The effective hole mass of Mg4ZnSnO6 (P2/m) is to be brought to 1.572 mₑ, within 0.007 mₑ, by choosing the pressure. PBEsol calculations in VASP 6.6.1 are used. Calculations are available only at 0, 2, 4 and 6 GPa.

The first run is made at 0 GPa. The result is 1.653 mₑ. A result that is too high at an extreme setting leaves settings on one side only. The search therefore continued with 2 GPa. This run gave 1.585 mₑ. The value moved toward the target but did not reach it. So 6 GPa is tried next. It gives 1.510 mₑ. Since the target lies between the values at 2 GPa and 6 GPa, the next setting is 4 GPa. It yields 1.550 mₑ. No available setting met the tolerance. The target of 1.572 mₑ lies between the results for 2 GPa and 4 GPa, but neither is close enough. The closer result came from 2 GPa, with 1.585 mₑ. A straight line between the two results reaches 1.572 mₑ at about 2.7 GPa.